# Searching crystals of space group Pmmn that contain carbon for a target lattice parameter c

Looking among 10 crystals of space group Pmmn that contain carbon for a lattice parameter c of 7.6111 Å within 0.0500 Å. Lattice parameter c is calculated for one candidate at a time, with PET-OMat-S in UPET 0.3.1. Known mean atomic mass of the candidates:

```
candidate,mean atomic mass (u)
Zr2CN,52
Ti2CN,30
ZrTiC2,41
Hf2SiC,99
Nb2CN,53
ZrHfNbCN2,67
ZrHfC2,73
Zr2SiC,56
Nb2SiC,56
Ti2SiC,34
```

Earlier results for crystals of space group Pmmn that contain carbon show that those with a higher mean atomic mass mostly have a larger lattice parameter c. This guides the choice. The first candidate, Ti2CN, gives 6.0842 Å. The value lies below the target, and a candidate with a higher mean atomic mass is taken: ZrHfC2 (73 u), which gives 6.6144 Å. That is too low, so the next candidate has a higher mean atomic mass: Hf2SiC, with 99 u. It gives 7.6318 Å. It is within tolerance, so this is the crystal sought.